Volume per atom of Hf3Ti5N8 (Pmmm) as a function of strain along [100] under uniaxial stress, and where it meets the target

For Hf3Ti5N8 (Pmmm), the aim is to find the strain along [100] under uniaxial stress at which the volume per atom becomes 10.244 Å³, within 0.008 Å³. This was done with PET-OMAD-S, using UPET 0.3.1. Keep in mind that we can run it at -0.8, 0, +0.8 and +1.6 %, and at no other setting.

The first run was at 0 %, with a result of 10.192 Å³.

Up to now the value is too low. It is known that stretching a crystal usually gives it more volume. Following that, the search moves on to +0.8 %, where the result is 10.248 Å³.

This result is close enough to 10.244 Å³, so no further runs are needed. The search took two runs in total.